The question here is which share of Se replaced by S gives WSe2 (single layer) a band gap of 2.48 eV, within 0.01 eV. I calculated it with HSEsol in VASP. Structure relaxation was done earlier with PBEsol, and I kept those structures here. The only settings available for runs are 0, 16.7, 50, 83.3 and 100 %.

At 16.7 % the result is 2.23 eV.

The value is below the target. To see which direction raises it, I ran 83.3 % next and got 2.43 eV.

From a linear estimate over the last two runs, the target should be near 100 %. The nearest setting I can use is 100 %: 2.48 eV.

The target of 2.48 eV is met within the tolerance, and the search stops.